To find a surface energy of 0.693 J/m², within 0.080 J/m², among 11 films with (10-10) faces, we calculate the surface energy of single candidates in turn, with PBE in the unnamed plane-wave code.

For each candidate, the table lists the mean nearest-neighbour distance from earlier calculations.

| candidate | crystal structure | film | mean nearest-neighbour distance (Å) |
|---|---|---|---|
| CrSb(10-10) | NiAs type | 10.4 Å | 2.7255 |
| ScNbInC(10-10) | P6_3mc | 14.1 Å | 2.3987 |
| ReB2(10-10) | P6_3/mmc | 5.0 Å | 1.8666 |
| MgAlAu2(10-10) | P6_3/mmc | 11.5 Å | 2.6565 |
| MgPb(10-10) | R-3m | 9.3 Å | 3.0467 |
| NiCu3Pt2(10-10) | P-3m1 | 4.7 Å | 2.4922 |
| NbMoAs2(10-10) | P-3m1 | 11.5 Å | 2.5329 |
| Zr3VRu3Si2(10-10) | P-62m | 22.9 Å | 2.5983 |
| WC(10-10) | wurtzite | 10.8 Å | 2.0025 |
| MgCdO2(10-10) | R-3m | 3.6 Å | 2.0887 |
| InSn(10-10) | NiAs type | 12.0 Å | 3.0643 |

Earlier results for films with (10-10) faces show that those with a larger mean nearest-neighbour distance mostly have a lower surface energy. We use this to guide the choice.

Our first candidate, NbMoAs2(10-10), has a surface energy of 1.288 J/m². The value lies above the target. Moving to a larger mean nearest-neighbour distance, we calculate CrSb(10-10), whose mean nearest-neighbour distance is 2.7255 Å, and get 0.912 J/m². Too high, then, and so the next candidate should have a larger mean nearest-neighbour distance. We take MgPb(10-10) (3.0467 Å) and find 0.456 J/m². With three runs completed, the search has found nothing, and it is worth seeing why it stops. The rule guiding the search, applied to the results so far, calls for a mean nearest-neighbour distance between 2.7255 Å and 3.0467 Å when aiming at 0.693 J/m². No untried candidate falls between those values. The closest we came was 0.912 J/m², for CrSb(10-10).